### Which of the crystals that contain chlorine has the wanted minimum direct gap

Which of 12 crystals that contain chlorine has a minimum direct gap of 3.7 eV, within 0.2 eV? The minimum direct gap is calculated with HSE06@PBE in GPAW, one candidate at a time. Before these calculations, all structures were relaxed with PBE+D3(BJ). Known values of mean atomic mass for all candidates are as follows.

| candidate | mean atomic mass (u) |
|---|---|
| AuCl (P4_2/ncm) | 116.2 |
| MgCl2 (Cmcm) | 31.7 |
| BaCl2 (Pnma) | 69.4 |
| HfCl2F2 (Cmmm) | 57.5 |
| Cd2I3Cl (R-3m) | 106.8 |
| CdHgCl4 (C2/m) | 75.8 |
| Cd2Hg2I5Cl3 (Pmm2) | 113.9 |
| Sb2AsI2Cl (Pmc2_1) | 101.3 |
| BaCl2 (P-62m) | 69.4 |
| TaSbCl8 (P2) | 58.6 |
| CdCl2 (R-3m) | 61.1 |
| YCl3 (C2/m) | 48.8 |

Among crystals that contain chlorine, a higher mean atomic mass has mostly gone with a smaller minimum direct gap in earlier results. The search uses this as a guide.

First, BaCl2 (Pnma) is calculated, giving 6.4 eV.

Cd2Hg2I5Cl3 follows, as its mean atomic mass of 113.9 u is higher and the last result was too high. The result is 2.1 eV.

A straight line through the last two results puts the target at a mean atomic mass of about 97.3 u. Of those left, Sb2AsI2Cl comes nearest (101.3 u), and it gives 1.2 eV.

With Sb2AsI2Cl, the result moved away from the target, against expectation from mean atomic mass. Other factors play a part, and the search goes on. Since the result is too low, CdHgCl4 is chosen for its lower mean atomic mass (75.8 u). It gives 3.8 eV.

That value lies within the tolerance, and the search among crystals ends here after four runs.